Which of 16 crystals of space group Cm has a formation energy of -1.22 eV/atom, within 0.05 eV/atom? Formation energy is calculated for one candidate at a time with PBE+D3(BJ) in GPAW 26.7.0.

Values of the volume per atom, known from earlier calculations, are:

| candidate | volume per atom (Å³) |
|---|---|
| Bi4AsTeSe3Br | 29.5 |
| Zr2TeSe3 | 25.3 |
| ZrHf2Se3S3 | 23.0 |
| Hf2Sn2Se3S5 | 23.4 |
| Hf4Se7S | 23.9 |
| Hf2TiSnSe4S4 | 22.7 |
| TaInGe2Te8 | 28.2 |
| Ga5InTe5Se | 29.6 |
| Ga4Te3SeS2 | 23.5 |
| WMoSeS3 | 17.9 |
| Ga2Sb2Te3Se3 | 27.0 |
| MoSeS | 18.4 |
| Ga4In2Se3S3 | 24.6 |
| NbMoO4 | 11.8 |
| AsPN2F4 | 14.0 |
| Tl2Pt4Bi3I3 | 27.7 |

For crystals of space group Cm, earlier results indicate that the formation energy is mostly higher where the volume per atom is larger. Candidates are selected accordingly.

The search starts with Hf4Se7S, which gives -1.38 eV/atom. The value is too low. Zr2TeSe3, whose volume per atom is larger at 25.3 Å³, is calculated next and gives -1.23 eV/atom. This crystal fits the search, which ends after two runs.